# Screening of crystals of space group I-42m for a given minimum optical phonon frequency

We sought the crystal among 12 crystals of space group I-42m whose minimum optical phonon frequency is 84 cm⁻¹, within 2 cm⁻¹. The minimum optical phonon frequency was calculated for one candidate at a time with GFN1-xTB in tblite.

Earlier calculations provide the mean nearest-neighbour distance for every candidate. These values are given in the following table.

```
candidate  mean nearest-neighbour distance (Å)
Ga4SbAsP2                                 2.48
Ga4SbAs2P                                 2.48
Cu2HgBr4                                  2.52
Ge7Pb                                     2.53
In4SbAsP2                                 2.62
Si3Ge4Sn                                  2.47
Al4As3P                                   2.39
Si7Sn                                     2.43
Al4SbAsP2                                 2.40
HfNb3S8                                   2.46
B4AsP3                                    1.99
In4AsP3                                   2.59
```

The search is guided by a trend seen in earlier results for crystals of space group I-42m. In these, a larger mean nearest-neighbour distance is mostly accompanied by a lower minimum optical phonon frequency.

The first candidate was Cu2HgBr4, with a minimum optical phonon frequency of 51 cm⁻¹. With the result below the target, we turned to Si7Sn, whose mean nearest-neighbour distance of 2.43 Å is smaller. It yielded 84 cm⁻¹. It is therefore the crystal that was looked for. The search required two runs.